### How the biaxial strain in the (100) plane sets the density of La2FeCoSi2 (P-4m2)

The aim here is to find the biaxial strain in the (100) plane at which La2FeCoSi2 (P-4m2) has a density of 6.34 g/cm³, to within 0.01 g/cm³, using PBE in the unnamed code. Runs are only possible at the following settings: -1.5, -1, -0.5 and 0 %.

At 0 %, the starting point, the result is 6.20 g/cm³.

So far the value is too low. Since stretching a crystal usually lowers its density, the next run moves to the side that this points to, with -0.5 %, and gives 6.24 g/cm³.

A linear estimate from the last two results puts the target near -1.75 %. We therefore run at -1.5 %, the closest available setting, and obtain 6.34 g/cm³.

With the result inside the tolerance around the target of 6.34 g/cm³, the search is complete.